**A search among crystals of space group Im-3 for a specified volume per atom**

The aim is to find, among 8 crystals of space group Im-3, a crystal whose volume per atom is 23.89 Å³ to within 0.40 Å³. Candidates are calculated one after another using SevenNet-0 in SevenNet.

Known values of mean atomic mass for the candidates are listed in the following table.

```
candidate,mean atomic mass (u)
CaFe4Sb12,101.4
PdSb3,117.9
FeSb3,105.3
CoSb3,106.1
CoP3,38.0
TiAl12,28.6
NbAl12,32.1
RhSb3,117.0
```

The selection is guided by a trend seen in earlier results for crystals of space group Im-3: those with a higher mean atomic mass tend to have a larger volume per atom. For the first candidate, RhSb3, the volume per atom comes out as 25.77 Å³. The last value being too high, CaFe4Sb12 follows, with a lower mean atomic mass of 101.4 u. It returns 22.86 Å³. A linear estimate places the target at a mean atomic mass of about 106.9 u. The closest remaining choice, CoSb3 with 106.1 u, returns 23.78 Å³. This candidate satisfies the target within the tolerance, which completes the search after three runs.